For Al2O3 (R-3c), the biaxial strain in the (0001) plane is sought at which the maximum zone-centre phonon frequency without LO shift amounts to 697.59 cm⁻¹, with a tolerance of 2.00 cm⁻¹. Calculations with PET-OMat-S in UPET serve to find it. The settings open to calculation are restricted to -1.5, -0.75, 0, +0.75 and +1.5 %.

A value of 719.30 cm⁻¹ results from the first run, at 0 %. The result lies above the target, and one run does not indicate the direction of change. A second run is therefore made at +0.75 %, giving 708.48 cm⁻¹. If the last two runs are joined by a straight line, the target is reached at about +1.50 %. The nearest setting that can be used is +1.5 %, where the value is 697.86 cm⁻¹. This is within the tolerance, and the search ends.